At which pressure does the mean nearest-neighbour distance of Co4Ni5Cu3 (Pmm2) reach 2.49 Å, give or take 0.01 Å? Calculations with EAM in LAMMPS 22 Jul 2025 can answer that. The possible settings are 0, 5, 10, 15 and 20 GPa. Runs at other values are not an option.

To begin with, a run at 20 GPa gives 2.43 Å.

The value so far is too low. Since pressure usually brings the atoms closer together, the next setting to try is 15 GPa, which gives 2.45 Å.

On a straight line through the last two points, the target sits at about 5.0 GPa. The closest setting available is 5 GPa, with a result of 2.48 Å.

This meets the target of 2.49 Å within the tolerance, so no further runs are needed. In all, the search took three runs.